We look for the biaxial strain in the (100) plane that brings the density of InCuW2O8 (C2/c) to 8.29 g/cm³ within 0.02 g/cm³, using PBEsol in VASP. The set of possible settings consists of -2.4, -1.2, 0, +1.2 and +2.4 % and nothing in between.

We begin with 0 %. The result is 8.10 g/cm³.

The current result is too low. We use the fact that stretching a crystal usually lowers its density and choose −2.4 % as the next setting. This run gives 8.29 g/cm³.

We accept this result, since it falls within the tolerance around the target 8.29 g/cm³. The search ends after two runs.